## Selecting one of the crystals of space group I4_1/amd by band gap

Which of 8 crystals of space group I4_1/amd has a band gap of 1.7 eV, within 0.1 eV? I calculated the band gap with optB88-vdW in CP2K, one candidate at a time. Earlier calculations give the mean nearest-neighbour distance of all candidates, as listed below.

```
candidate  mean nearest-neighbour distance (Å)
TiO2                                     1.945
GeO2                                     1.894
SrSi2                                    2.615
ZrO2                                     2.085
HfO2                                     2.054
HfSiO4                                   1.712
SiO2                                     1.768
AuBr                                     2.468
```

I relied on a trend seen in earlier results for crystals of space group I4_1/amd: where the mean nearest-neighbour distance is larger, the band gap mostly falls.

For the first candidate, SrSi2, the band gap is 0.0 eV. Since the result is too low, the next candidate has a smaller mean nearest-neighbour distance. I chose AuBr (2.468 Å), which gives 1.7 eV. So this is the crystal that the search was meant to find, reached after two runs.